At which biaxial strain in the (001) plane does the Fermi velocity of Rh (fcc) reach 6.488 ×10⁵ m/s, to within 0.006 ×10⁵ m/s? Calculations with r2SCAN in the unnamed code can answer that. Not every setting is open to calculation. Runs can be carried out at -3, -2, -1 and 0 % only.

The first run, at 0 %, gives 6.345 ×10⁵ m/s. With the first run at a limit of the range and its value too low, the remaining candidates all lie on one side. Trying −2 % next gives 6.471 ×10⁵ m/s. That was a move in the right direction, only too short. A run further on, at −3 %, yields 6.487 ×10⁵ m/s. This lands close enough to the target of 6.488 ×10⁵ m/s, and the search stops there.